We looked for the biaxial strain in the (0001) plane at which the density of CaGaSiH (P3m1) comes to 3.419 g/cm³, give or take 0.010 g/cm³. All runs were done with MACE-MPA-0 in MACE 0.3.16. We only have calculations at -3, -1.5, 0, +1.5 and +3 %, so those are the settings to choose from.

The search begins at -3 %, with a result of 3.537 g/cm³. The value so far is too high. Since stretching a crystal usually lowers its density, the next setting to try is 0 %, which gives 3.416 g/cm³.

That counts as a match for the target, and the search ends here after two runs. Between the runs, an interpolated estimate for exactly 3.419 g/cm³ is about -0.07 %.